# Biaxial strain in the (111) plane as a means of setting the in-plane stress of CsPbCl3 (cubic perovskite)

Calculations with PBEsol in Quantum ESPRESSO are used to locate the biaxial strain in the (111) plane at which the in-plane stress of CsPbCl3 (cubic perovskite) reaches -0.35 GPa to within 0.04 GPa. Runs are limited to -1.6, -0.8, +0.8 and +1.6 %, and no intermediate settings are available.

The first run, at +1.6 %, gives 0.37 GPa. So far the value is too high. It is known that more stretching needs more tensile stress. The search therefore moves to +0.8 %, which gives 0.19 GPa. From the last two runs, a linear estimate puts the target at roughly -1.60 %. The run at -1.6 %, the nearest available setting, gives -0.36 GPa. The deviation from the target is now within the tolerance. In all, three runs were made.